Candidates among crystals that contain cobalt for a required mean nearest-neighbour distance

Calculations with PBEsol in VASP were performed for one candidate at a time, in order to identify among 10 crystals that contain cobalt one whose mean nearest-neighbour distance is 2.519 Å, within 0.020 Å.

The candidates are listed below together with their known mean atomic mass.

| candidate | structure | mean atomic mass (u) |
|---|---|---|
| LuCo5 | P6/mmm | 78.27 |
| HfCo4Mo | F-43m | 85.03 |
| LaCoNiGe2 | I-4m2 | 80.36 |
| CoNi2Mo2 | I4mm | 73.64 |
| ZnCo2C | Heusler | 48.81 |
| Ti2NbCo9 | Cmmm | 59.92 |
| NaYCo4O8 | F-43m | 33.97 |
| Sr3Co2O6 | R-3c | 43.34 |
| Cs4LiCoBr8 | P4/mmm | 88.34 |
| Fe2CoPd5 | P4/mmm | 87.84 |

In the search, use was made of the tendency, seen in earlier results for crystals that contain cobalt, of a higher mean atomic mass to go mostly with a larger mean nearest-neighbour distance. The calculation for CoNi2Mo2, taken first, gave 2.497 Å. A crystal with a higher mean atomic mass was needed after this low value, and LuCo5, at 78.27 u, was calculated, giving 2.448 Å. Contrary to expectation, the result for LuCo5 lies further from the target, so the mean atomic mass alone is not decisive. Further candidates were then calculated. A crystal with a higher mean atomic mass was needed after this low value, and LaCoNiGe2, at 80.36 u, was calculated, giving 2.523 Å. With this, the sought crystal was found after three runs in total.